In this example we want to find the pressure at which the band gap of Hf2SnO6 (P-3m1) comes to 2.83 eV, within 0.02 eV. We answer this with calculations using PBEsol in VASP. Only 0, 2.5, 5, 7.5 and 10 GPa are available as settings for the runs, and any answer must be chosen from among them.

We begin with a first run at 2.5 GPa, which gives 2.72 eV.

This is too low, but from a single run we cannot yet tell which way to go, so we make a second run at 0 GPa. It gives 2.62 eV.

The last two runs define a straight line that crosses the target at around 5.2 GPa. At 5 GPa, the closest setting to that, the result is 2.82 eV.

This is close enough to 2.83 eV to count as a match, so no further runs are needed. In total we made three runs.